Calculations with r2SCAN in VASP 6.6.1 are used to track down the strain along [110] under uniaxial stress at which the volume per atom of TiRu (CsCl type) comes to 14.61 Å³, allowing a margin of 0.01 Å³. Runs are available at -2.4, -1.2, 0, +1.2 and +2.4 % and at no other settings.

The search begins at 0 %, where the result is 14.47 Å³.

It is known that stretching a crystal usually gives it more volume. Since the value found so far is too low, the search shifts accordingly to +2.4 %, where the result is 14.61 Å³.

The result sits close enough to the target to count as a hit, and the search finishes after two runs.